## Setting the birefringence of NaLaTi2O6 (I-42m) through the biaxial strain in the (001) plane

We search for the biaxial strain in the (001) plane that brings the birefringence of NaLaTi2O6 (I-42m) to 0.0433 ± 0.0040. All runs use PBEsol in VASP. Runs are possible only at -2.4, -1.2, 0 and +1.2 %.

We start at 0 %. The result is 0.0231. The result falls short of the target. With one point the direction is unknown, so we try -2.4 %, which gives -0.0291.

A straight line through the last two runs reaches the target at about +0.9 %. The nearest available setting is +1.2 %. It gives 0.0459. The result meets the target of 0.0433 within the tolerance. The search ends after three runs.

The following table gives every run in sequence.

| strain (%) | birefringence, extraordinary less ordinary index |
|---|---|
| 0 | 0.0231 |
| -2.4 | -0.0291 |
| 1.2 | 0.0459 |